I search 11 crystals of space group Fmmm for a formation energy of −0.984 eV/atom, within 0.040 eV/atom. Each candidate gets its own r2SCAN calculation in the unnamed code. For each candidate, the mean atomic mass is already known. The table gives it.

| candidate | mean atomic mass (u) |
|---|---|
| TaW2Si6 | 79.68 |
| VW2Si6 | 65.24 |
| Ta3W2 | 182.11 |
| Ni3CuO4 | 37.95 |
| TiMoSi | 57.30 |
| WMo2 | 125.25 |
| NbW2Si6 | 69.90 |
| TaMoSi | 101.66 |
| InRu2Pb3 | 156.43 |
| Ta2F | 126.97 |
| In3Ru2Pb | 125.63 |

For crystals of space group Fmmm, earlier results show the mean atomic mass and the formation energy mostly rising together. I use this to pick the next candidate.

For In3Ru2Pb, the first candidate, the formation energy comes out at 0.001 eV/atom.

That is too high, so I take a crystal with a lower mean atomic mass next: Ni3CuO4, whose mean atomic mass is 37.95 u. It gives −0.980 eV/atom.

So the answer is Ni3CuO4, with −0.980 eV/atom.